Finding the biaxial strain in the (0001) plane at which SrCa2As2 (P-3m1) reaches the wanted static permittivity

We want to know at which biaxial strain in the (0001) plane the static permittivity of SrCa2As2 (P-3m1) comes to 12.91, give or take 0.06. The calculations were done with r2SCAN in the unnamed code. I should say that runs are possible at -2.4, -1.2, 0, +1.2 and +2.4 % and at nothing in between.

Starting at -2.4 %, the result was 12.51. The first run was at one end of the available settings, and its result came out too low. That leaves only the settings on one side, so the next run used 0 %, which gives 13.07.

A linear estimate from the last two runs gives about -0.7 %. The next run was therefore at -1.2 %, the nearest available setting, with a result of 12.77. Neither -1.2 % nor 0 % gives a result within the tolerance, although they are neighbouring settings and 12.91 lies between their results. Of the two, -1.2 % comes closest, at 12.77. Drawing a straight line between the two results puts the target at about -0.6 %.